## Search among crystals with the fcc structure for a wanted elastic constant C44

Among 12 crystals with the fcc structure, one with an elastic constant C44 of 79.34 GPa to within 6.00 GPa was sought. Candidates were calculated one at a time with PET-OMat-S in UPET 0.3.1.

For reference, the table below lists the volume per atom of all candidates, taken from earlier calculations.

| candidate | volume per atom (Å³) |
|---|---|
| Si | 14.63 |
| La | 36.65 |
| Mg | 22.85 |
| Co | 10.87 |
| Pt | 15.63 |
| Fe | 10.33 |
| In | 27.52 |
| Sc | 24.66 |
| Ni | 10.76 |
| Re | 15.11 |
| Zr | 23.19 |
| Sr | 54.86 |

For crystals with the fcc structure, earlier results indicate that the elastic constant C44 is mostly lower where the volume per atom is larger. This relation was used to choose candidates.

For La, the first candidate, the result is 15.27 GPa. Since the value is below the target, the next choice is Sc, whose volume per atom is smaller at 24.66 Å³. The result is 31.63 GPa. Below target. Next is Pt, chosen for its smaller volume per atom (15.63 Å³), with the result 79.71 GPa. Because this result lies within the tolerance, this crystal is the one sought, identified after three runs.